At which pressure does NiPtSi (half-Heusler) reach a minimum optical phonon frequency of 192 cm⁻¹, within 3 cm⁻¹? We answer this with PBE calculations in the unnamed code. Only the settings 0, 5, 10, 15 and 20 GPa are available for runs.

Starting at 10 GPa, the calculation yields 204 cm⁻¹. This lies above the target. A second run at 20 GPa sets the direction and gives 229 cm⁻¹. Drawing a straight line through the last two points puts the target near 5.2 GPa. We run the closest available setting, 5 GPa, and get 191 cm⁻¹. This lies within the tolerance of the target, so the search ends after three runs.